**Screening crystals of space group P-4m2 that contain tin for a chosen elastic constant C13**

I looked among 11 crystals of space group P-4m2 that contain tin for an elastic constant C13 of 36 GPa, within 3 GPa. The elastic constant C13 was calculated for one candidate after another, with PBE in VASP 6.6.1. Earlier calculations give the volume per atom of all candidates, as listed below.

| candidate | volume per atom (Å³) |
|---|---|
| Zn3Sn2PbP6 | 23.7 |
| SnC3 | 10.4 |
| Si7Sn | 22.1 |
| MgSnN2 | 14.3 |
| NbGe2Sn | 28.2 |
| SiGe2Sn | 25.7 |
| Si3Sn | 23.9 |
| ZrTiPd2Sn2 | 20.9 |
| Ge2SnPb | 31.7 |
| GeSn3 | 33.3 |
| Ge3Sn | 26.9 |

For crystals of space group P-4m2 that contain tin, earlier results indicate that a larger volume per atom mostly goes with a smaller value of elastic constant C13, and I chose the candidates with this in mind.

For the first candidate, Zn3Sn2PbP6, the elastic constant C13 is 46 GPa. That is too high, so I turned next to a crystal with a larger volume per atom: Ge3Sn, whose volume per atom is 26.9 Å³. It gives 34 GPa. I therefore take this crystal as the answer to the search, after two runs in total.